The aim is to find which of 14 crystals that contain gallium has a Young's modulus of 223.7 GPa, within 7.0 GPa, calculating one candidate at a time with MACE-MPA-0 in MACE. Each candidate's volume per atom, taken from earlier calculations, appears in the following table.

```
candidate       structure  volume per atom (Å³)
Ga3SbAsP             P3m1                  24.6
Al2Ga4SbAs5          P3m1                  24.5
GaIn5SbAs5             Cm                  29.8
Al2GaIn3Sb6          P31m                  32.9
Al2GaIn3As6         P-4m2                  26.5
Sc3Ga2InN6             R3                  13.7
Al2Ga3InN6           P3m1                  12.0
TiMnGa2              Pmmm                  14.8
AlGa4P2N3             R3m                  14.7
Al2Ga3InN6          P-4m2                  11.9
AlGa2As2P              C2                  22.6
Al2GaIn3Sb3As3         Pm                  29.5
Al4GaCuO8           F-43m                   9.7
Al2GaIn2As5            Cm                  25.8
```

For crystals that contain gallium, earlier results indicate that Young's modulus mostly falls where volume per atom is larger. The search uses this to pick candidates.

A first calculation on Al2GaIn3As6 yields 67.3 GPa. Since the result is too low, Al4GaCuO8 is chosen next for its smaller volume per atom of 9.7 Å³, and it gives 232.0 GPa. Joining the last two results by a straight line gives a volume per atom of about 10.5 Å³. Al2Ga3InN6 (P-4m2), with 11.9 Å³, is nearest among those left and yields 225.5 GPa. Being within the tolerance, this crystal concludes the search.